We want the pressure at which Ga2TeSe (R3m) has a lattice parameter c of 23.6475 Å. A tolerance of 0.0600 Å is allowed. The runs use PBE+D3(BJ) in GPAW. Runs are possible only at 0, 1, 2 and 3 GPa.

First run: 2 GPa. Result: 23.5359 Å.
The value so far is too low. Since pressure usually shortens the lattice parameters, the next setting is 1 GPa. It gives 23.8496 Å.
We stop here with no setting found. The results for 1 GPa and 2 GPa lie on either side of 23.6475 Å, and no setting lies between them. Both miss the tolerance. The closest result is 23.5359 Å, from 2 GPa. The target would be reached at about 1.6 GPa on a straight line.